Adjusting pressure to set the entropy at 298 K of TaP (I4_1md)

Objective: find the pressure at which the entropy at 298 K of TaP (I4_1md) reaches 23.0 J/(K·mol of atoms) within 0.1 J/(K·mol of atoms). Each run is a PBEsol calculation in VASP. Runs are available only at the following settings: 0, 2, 4 and 8 GPa.

The first run is made at 0 GPa and gives 24.0 J/(K·mol of atoms). First run: boundary setting, value too high. Consequently only one direction is open. The next run, with 4 GPa, returns 23.5 J/(K·mol of atoms).

The last two results, joined by a straight line, put the target near 8.0 GPa. The run is made at 8 GPa, the closest available setting, and gives 23.0 J/(K·mol of atoms). At 8 GPa, with 23.0 J/(K·mol of atoms), the condition is fulfilled, and the search ends after three runs.